# Screening crystals of space group P-3m1 by electronic permittivity

Using PBEsol in VASP 6.6.1, we calculate the electronic permittivity of 13 crystals of space group P-3m1 one at a time until one comes to 4.370, within 0.200. The following table summarises what earlier calculations tell us about the minimum direct gap of each candidate.

```
candidate  minimum direct gap (eV)
BaCa2S3                      2.392
K2AgI3                       2.417
Sr3SO2                       2.579
La2Se3                       1.667
K3NaS2O8                     5.569
Ba2SnS3                      1.594
Na2PtF6                      2.368
CaMg2P2                      2.352
Cs2NaI3                      3.571
YGa2InO6                     2.201
Sr3SeO2                      1.833
K2AgBr3                      2.391
NaLi2H3                      3.636
```

Previous results for crystals of space group P-3m1 point to a simple trend, in which those with a larger minimum direct gap mostly have a lower electronic permittivity. The choice of candidates follows this trend.

Our first choice is K3NaS2O8. Its electronic permittivity is 2.371.

To bring the result up, we choose NaLi2H3, whose minimum direct gap is smaller at 3.636 eV. The calculation gives 3.914.

Since this falls short, the next candidate should have a smaller minimum direct gap. We take Cs2NaI3, with 3.571 eV, and get 3.104.

With Cs2NaI3, the result went away from the target, contrary to the rule of thumb. Clearly the minimum direct gap is not the whole story, but we continue. To bring the result up, we choose Sr3SO2, whose minimum direct gap is smaller at 2.579 eV. The calculation gives 4.461.

This crystal meets the target of 4.370 within the tolerance, which ends the search after four runs.